**TiAl3 (I4/mmm): finding the pressure that gives a chosen lattice parameter c**

Goal: find the pressure at which TiAl3 (I4/mmm) has a lattice parameter c of 8.43 Å (±0.01 Å). All runs used PET-OMat-S in UPET 0.3.1. Runs are only available at 0, 3, 6 and 9 GPa.

Starting at 0 GPa: 8.60 Å. The value is too high, and since pressure usually shortens the lattice parameters, the next run uses 3 GPa. It gives 8.52 Å.

Drawing a straight line through the last two results gives about 6.4 GPa. At 6 GPa, the closest setting, the result is 8.45 Å. Right direction, but not far enough, so next is 9 GPa: 8.39 Å. So the search ends without a match. Between neighbouring settings 6 GPa and 9 GPa the result passes 8.43 Å, but neither is close enough. Best is 6 GPa, giving 8.45 Å. Interpolating linearly, 8.43 Å would be reached at about 7.0 GPa.

The runs described above, in order:

\begin{tabular}{lr}
\hline
pressure (GPa) & c (Å) \\
\hline
0 & 8.60 \\
3 & 8.52 \\
6 & 8.45 \\
9 & 8.39 \\
\hline
\end{tabular}